### Search over biaxial strain in the (0001) plane for a target in-plane stress of AlIn2AsP2 (P3m1)

Task: find the biaxial strain in the (0001) plane at which AlIn2AsP2 (P3m1) has an in-plane stress of 1.99 GPa (tolerance 0.40 GPa). Calculations are run with PBE in VASP 6.6.1. Only the settings -3, -1.5, +1.5 and +3 % are available for calculation.

The search begins at −3 %, which gives −4.48 GPa. Result so far: too low. It is known that more stretching needs more tensile stress. Accordingly, +1.5 % was run next and gave 1.94 GPa. This is within the tolerance, and the search ends.